The task is to find which of 14 crystals with the rock-salt structure has a volume per atom of 15.26 Å³, within 1.00 Å³. For this, the volume per atom of one candidate after another is calculated with PBEsol, using VASP.

Before the search is started, the mean atomic mass is known for every candidate, as shown below.

| candidate | mean atomic mass (u) |
|---|---|
| NiH | 29.9 |
| PtP | 113.0 |
| GaAs | 72.3 |
| MoSe | 87.5 |
| MnSb | 88.3 |
| GaSb | 95.7 |
| GaP | 50.3 |
| MgTe | 76.0 |
| RbCl | 60.5 |
| GaN | 41.9 |
| ScAs | 59.9 |
| ZrB | 51.0 |
| TiC | 29.9 |
| TlBr | 142.1 |

Among crystals with the rock-salt structure, a higher mean atomic mass has mostly been found together with a larger volume per atom in earlier results. The search is guided by this rule. The first candidate is MgTe, for which a volume per atom of 25.76 Å³ is obtained. This result is too high, so a crystal with a lower mean atomic mass is chosen next: NiH, whose mean atomic mass is 29.9 u. It gives 6.18 Å³. A linear estimate from the last two results gives a mean atomic mass of about 51.3 u for the target. Among those left, ZrB is nearest with 51.0 u. It gives 14.37 Å³. The crystal that was sought has thus been found.